The aim was to find, among 11 crystals that contain oxygen, a crystal with a refractive index of 2.306 within 0.020. Calculations used r2SCAN+D3(BJ)-ATM in the unnamed plane-wave code, one candidate after another.

The candidates and their minimum direct gap, taken from earlier calculations, are given below.

```
candidate	structure	minimum direct gap (eV)
AlCdNO	Pmc2_1	1.96
KBrO3	R3m	4.12
KNbO3	P4mm	2.90
La2Si2O7	P2_1/m	5.52
TeSeO6	R-3	1.69
YAuO2	R-3m	3.00
Sr2TiO4	I4/mmm	2.60
YAgO2	R-3m	3.52
SiGeSn2O8	I-4m2	2.59
CsTaO3	cubic perovskite	2.27
HfTiO4	I4_1md	2.94
```

The choice of candidates followed a trend from earlier results for crystals that contain oxygen. In these, the refractive index mostly falls as the minimum direct gap rises. AlCdNO was calculated first. It gives 2.173. The result falls short of the target. TeSeO6, with its smaller minimum direct gap of 1.69 eV, gives 2.309. Its value matches 2.306 within the tolerance, so this crystal is the one we looked for.